**Selecting from crystals that contain tungsten by elastic constant C12**

The task is to find, among 14 crystals that contain tungsten, one whose elastic constant C12 equals 87.47 GPa within 5.00 GPa. Calculations with PBE in the unnamed code are done one candidate at a time. The formation energy of each candidate is known from earlier calculations. The values are listed below.

```
candidate  structure  formation energy (eV/atom)
WMoO6         P4/mmm                     −1.9885
Ru2W           P-3m1                      0.2058
WSi2          P6_422                     −0.2713
AlW3C2      P6_3/mmc                      0.1003
HfWSi2         P-6m2                     −0.2178
WSiGe           I4mm                     −0.1042
CrWO6         P4/mmm                     −1.6355
WMoC           I-4m2                     −0.0783
WC            P6_3mc                      0.4728
WSiAs         P4/nmm                     −0.0688
AlGaWO6      P-42_1m                     −2.2438
Al5W          P6_322                     −0.1633
NbCrW2P2        P4mm                     −0.2710
HfAlWC           R3m                     −0.3304
```

For crystals that contain tungsten, earlier results indicate that the formation energy and the elastic constant C12 tend to rise together. This informs which candidate to try.

The first candidate is CrWO6. Its elastic constant C12 comes out as 54.50 GPa.

The result lies below the target. We therefore turn to a crystal with a higher formation energy: HfAlWC, at −0.3304 eV/atom. Its value is 90.56 GPa.

The result matches the target of 87.47 GPa. This crystal is the one sought.